Using PET-OMAD-S in UPET, we calculate the heat capacity at 300 K of 10 crystals that contain barium one at a time until one reaches 25.2 J/(K·mol of atoms), within 0.2 J/(K·mol of atoms).

We start from the mean atomic mass of the candidates, which is known and listed here.

```
candidate   structure  mean atomic mass (u)
BaMo2PbO8         I-4                    55
BaCu2Se2       I4/mmm                    84
BaSrAl8          Cmmm                    44
BaSrMg4Sb4       C2/m                    81
BaFe2As2       I4/mmm                    80
BaAgTeF        P4/nmm                    98
BaCaS2         P4/mmm                    60
BaSrCu4O4       I-4m2                    54
BaSrTe2        P4/mmm                   120
Ba2HfTiO6       Fm-3m                    60
```

The choice of candidates is guided by earlier results for crystals that contain barium, in which a higher mean atomic mass usually came with a higher heat capacity at 300 K.

1. The first candidate is BaSrMg4Sb4, and its heat capacity at 300 K comes out as 24.3 J/(K·mol of atoms).
2. This is too low, so a crystal with a higher mean atomic mass is chosen next: BaAgTeF, with a mean atomic mass of 98 u. It gives 25.2 J/(K·mol of atoms).

Since this result falls within the tolerance, this is the crystal that was sought, found after two runs.